Find the biaxial strain in the (001) plane that brings the band gap of Zr3HfO8 (Amm2) to 4.05 eV within 0.02 eV. Calculations use PBE in CP2K 2026.2. Only -0.75, 0, +0.75 and +1.5 % may be used as settings for the runs.

The first run, at 0 %, gives 4.18 eV. Too high, but the direction cannot be judged from one point. A second run at -0.75 % gives 4.25 eV.

A linear estimate from the last two runs puts the target near +1.39 %. We take the closest setting, +1.5 %, and obtain 3.89 eV. A straight line through the last two runs reaches the target at about +0.50 %. The nearest available setting is +0.75 %, which gives 4.04 eV. The result agrees with the target of 4.05 eV within the tolerance, so no further runs are needed.